Determination of the biaxial strain in the (110) plane at which HfO2 (P4_2/nmc) attains a specified density

Calculations with PBE in VASP are carried out at several values of the biaxial strain in the (110) plane until the density of HfO2 (P4_2/nmc) lies within 0.030 g/cm³ of 10.543 g/cm³. Results can be obtained at -3, -2, -1 and 0 % and at no other setting.

At 0 %, the starting point, the result is 10.381 g/cm³.

It is known that stretching a crystal usually lowers its density. With the current value too low, the appropriate next setting is therefore −2 %, giving 10.725 g/cm³.

A linear estimate from the last two results places the target near −0.9 %. The closest setting that can be used is −1 %, which yields 10.550 g/cm³.

This falls within the tolerance of the target, so the search ends.

The runs described above are listed below in the order in which they were carried out.

```
strain (%)  density (g/cm³)
0                    10.381
−2                   10.725
−1                   10.550
```